Searching crystals of space group P3m1 for one with a wanted Young's modulus

The question was which of 11 crystals of space group P3m1 comes to a Young's modulus of 79.29 GPa, within 9.00 GPa. I calculated the Young's modulus one candidate at a time with SevenNet-0 in SevenNet 0.13.0. From earlier calculations, the mean nearest-neighbour distance of each candidate is already known, as the table below shows.

```json
[
  {"candidate": "TiCrC", "mean nearest-neighbour distance (Å)": 2.0289},
  {"candidate": "Mg4TeSe3", "mean nearest-neighbour distance (Å)": 2.6228},
  {"candidate": "AlGaBAs3", "mean nearest-neighbour distance (Å)": 2.2923},
  {"candidate": "ZrWN2", "mean nearest-neighbour distance (Å)": 2.2223},
  {"candidate": "ZrTiNbO6", "mean nearest-neighbour distance (Å)": 2.1217},
  {"candidate": "TiMoC", "mean nearest-neighbour distance (Å)": 2.1042},
  {"candidate": "LuYO3", "mean nearest-neighbour distance (Å)": 2.2492},
  {"candidate": "TiWC", "mean nearest-neighbour distance (Å)": 2.1100},
  {"candidate": "Mg2TeS", "mean nearest-neighbour distance (Å)": 2.5793},
  {"candidate": "TaWMoN3", "mean nearest-neighbour distance (Å)": 2.1916},
  {"candidate": "LaGdO3", "mean nearest-neighbour distance (Å)": 2.3672}
]
```

The choice was guided by earlier results for crystals of space group P3m1, where those with a larger mean nearest-neighbour distance mostly have a lower Young's modulus. The search began with ZrTiNbO6, at 223.62 GPa. Since the result was above the target, I moved to LaGdO3, with a larger mean nearest-neighbour distance of 2.3672 Å, and got 79.51 GPa. That makes this crystal the one being looked for, and the search stops here.